Which of 16 crystals of three elements reaches an effective electron mass of 0.277 mₑ, within 0.050 mₑ? To answer this, the effective electron mass is calculated with PBE+D3(BJ) in VASP, one candidate after another. As a starting point, the table below collects the band gap of each candidate, as obtained in earlier calculations.

| candidate | structure | band gap (eV) |
|---|---|---|
| WMoS4 | P-6m2 | 0.8 |
| BiAsF10 | P4/m | 2.2 |
| PbGeO3 | Cmcm | 1.6 |
| AlInTe2 | P-6m2 | 0.5 |
| GaIn3O6 | R3 | 1.3 |
| TaAsCl8 | P2 | 2.3 |
| K3BrCl2 | P-3m1 | 4.7 |
| Bi4TeS5 | C2/m | 0.7 |
| AlB2N3 | P6_3/mmc | 2.4 |
| Ga4TeSe3 | Cm | 0.6 |
| SnPbCl6 | R3 | 2.6 |
| ZnIn2S4 | R3m | 0.3 |
| SbAsS3 | Pmn2_1 | 1.0 |
| Sb8Te5S7 | Pm | 0.4 |
| AlBP2 | P-4m2 | 0.6 |
| HfSn2S6 | R-3 | 0.5 |

For crystals of three elements, earlier results indicate that a larger band gap mostly comes with a larger effective electron mass. This relation is used to direct the search. The search opens with HfSn2S6, for which the effective electron mass comes to 0.485 mₑ. The result lies above the target, so the next candidate should have a smaller band gap. This is ZnIn2S4, whose band gap is 0.3 eV, and it yields 0.112 mₑ. The result is too low, so a candidate with a larger band gap is needed, and Sb8Te5S7, at 0.4 eV, gives 0.280 mₑ. The search therefore ends with this crystal, which matches the target of 0.277 mₑ after three runs.